Searching crystals of space group R-3 that contain oxygen for a target lattice parameter a

This search asks which of 13 crystals of space group R-3 that contain oxygen has a lattice parameter a of 6.14 Å to within 0.04 Å. Candidates are calculated one by one with optB88-vdW, using SIESTA 5.4.2.

Each candidate's mean atomic mass is available in advance, as listed below.

| candidate | mean atomic mass (u) |
|---|---|
| LiBiO3 | 52.78 |
| NaBiO3 | 55.99 |
| TiZnO3 | 32.25 |
| Li2MoGeO6 | 27.85 |
| Ba2TaBiO6 | 76.06 |
| NaNbO3 | 32.78 |
| KNbO3 | 36.00 |
| MgGeO3 | 28.99 |
| Sr2LaRuO6 | 51.12 |
| CdTiO3 | 41.65 |
| LiNbO3 | 29.57 |
| ZnGeO3 | 37.20 |
| SiSn3O8 | 42.68 |

Among crystals of space group R-3 that contain oxygen, a higher mean atomic mass has in earlier results mostly gone with a larger lattice parameter a, and we use this to pick the next candidate.

The first candidate is KNbO3, and its lattice parameter a comes out as 5.49 Å.

The result is below the target. Next is LiBiO3, with a higher mean atomic mass of 52.78 u, which gives 5.60 Å.

Since the value is too low, we move to NaBiO3, which has a higher mean atomic mass (55.99 u). The result is 5.74 Å.

That falls short. A crystal with a higher mean atomic mass is next, namely Ba2TaBiO6 at 76.06 u, giving 6.16 Å.

This crystal meets the target of 6.14 Å, so the search stops after four runs.